### The share of O replaced by S at which LiNO3 (R-3c) reaches a chosen volume per atom

We look for the share of O replaced by S that brings the volume per atom of LiNO3 (R-3c) to 10.800 Å³, allowing a deviation of 0.300 Å³. The runs are LDA calculations carried out in the unnamed code. Here the available settings are 0, 16.7, 50, 83.3 and 100 %, and results exist for no others.

The search opens with a run at 100 %, which gives 15.306 Å³. We started at one end of the available settings, and the value there is too high. Only the settings on the opposite side can help, so the next run uses 50 % and yields 12.567 Å³. Drawing a straight line through the last two results, we expect the target near 18 %. We therefore run at 16.7 %, the closest available setting, and obtain 10.660 Å³. At 16.7 % we obtain 10.660 Å³, close enough to 10.800 Å³, so the search is complete after three runs.